# Crystals that contain lanthanum: finding a crystal by its density of states near the Fermi level

The question: which of 12 crystals that contain lanthanum has a density of states near the Fermi level of 0.27 states/eV per atom, within 0.01 states/eV per atom? The density of states near the Fermi level is calculated with r2SCAN+rVV10 in the unnamed code, for one candidate at a time.

The table below gives the known mean atomic mass of each candidate.

| candidate | structure | mean atomic mass (u) |
|---|---|---|
| LaAg | CsCl type | 123.4 |
| LaIr3Pb2 | P6/mmm | 188.3 |
| LaYCu2Sb4 | P4mm | 105.2 |
| LaIr3Si2 | P6/mmm | 128.6 |
| SrLaNb2O6 | I-42m | 50.8 |
| SrLaFe2O5 | P4/mmm | 46.5 |
| SrLaTi2O6 | I-42m | 41.8 |
| LaIr3Ge2 | P6/mmm | 143.5 |
| LaInPb | I4_1md | 153.6 |
| LaInBi | I4_1md | 154.2 |
| LaInSb | I4_1md | 125.2 |
| LaZnSbS | P4/nmm | 89.5 |

We use a rule from earlier results for crystals that contain lanthanum. A higher mean atomic mass usually comes with a higher density of states near the Fermi level. This guides the choice. LaInSb comes first. Its density of states near the Fermi level is 0.36 states/eV per atom. A lower mean atomic mass should bring the value down. So we try LaYCu2Sb4, at 105.2 u. The result is 0.28 states/eV per atom. That is the crystal we wanted. It took two runs.